The task is to find which of 10 crystals of the CsCl type has an elastic constant C11 of 81 GPa, within 7 GPa. The elastic constant C11 is calculated one candidate at a time with SevenNet-0 in SevenNet.

The table below lists the formation energy for each candidate, as known from earlier calculations.

<table>
<tr><th>candidate</th><th>formation energy (eV/atom)</th></tr>
<tr><td>ZnAg</td><td>-0.05</td></tr>
<tr><td>CdAg</td><td>-0.05</td></tr>
<tr><td>MgAu</td><td>-0.62</td></tr>
<tr><td>AlRh</td><td>-1.11</td></tr>
<tr><td>AlIr</td><td>-0.95</td></tr>
<tr><td>AlFe</td><td>-0.37</td></tr>
<tr><td>NiGe</td><td>-0.11</td></tr>
<tr><td>ZrRu</td><td>-0.62</td></tr>
<tr><td>NbMo</td><td>-0.22</td></tr>
<tr><td>TiMo</td><td>-0.37</td></tr>
</table>

The choice is guided by earlier results for crystals of the CsCl type: in those, a higher formation energy mostly came with a lower elastic constant C11. The search begins with AlRh. Its elastic constant C11 is 257 GPa. Too high, so the next choice is a crystal whose formation energy is higher. That is AlFe, at -0.37 eV/atom, and it comes out at 255 GPa. The result is above the target. I therefore moved to a crystal with a higher formation energy, namely ZnAg (-0.05 eV/atom), which gives 84 GPa. This is close enough to the target of 81 GPa, so the search ends here, after three runs.